The biaxial strain in the (100) plane at which the volume per atom of Ga2In2Sb3As (Pm) reaches 29.852 Å³, within 0.060 Å³, is determined from PET-OMat-S+D3(BJ) calculations performed with UPET. Runs could be performed at -3, -2, -1 and 0 % only.

An initial run at 0 % yields 30.275 Å³. The current value was too high. Given that stretching a crystal usually gives it more volume, a run at -1 % was carried out, and 29.848 Å³ was found. This result is within the tolerance, so the search was concluded. The setting corresponding to exactly 29.852 Å³ is estimated by interpolation at roughly -0.99 %.